Find the share of Si replaced by Sn that brings the mean nearest-neighbour distance of Si5Ge3 (Cm) to 2.50 Å within 0.01 Å. Calculations use PET-MAD-S 1.6 in UPET 0.3.1. Restrict the search to 0, 40, 60, 80 and 100 %, since these are the only settings at which runs can be carried out.

Starting at 0 %, the calculation gives 2.38 Å. Since the first run was already at an end of the range and came out too low, all remaining settings lie on one side. 60 % is next and gives 2.50 Å. This is within the tolerance of the target, so the search ends here.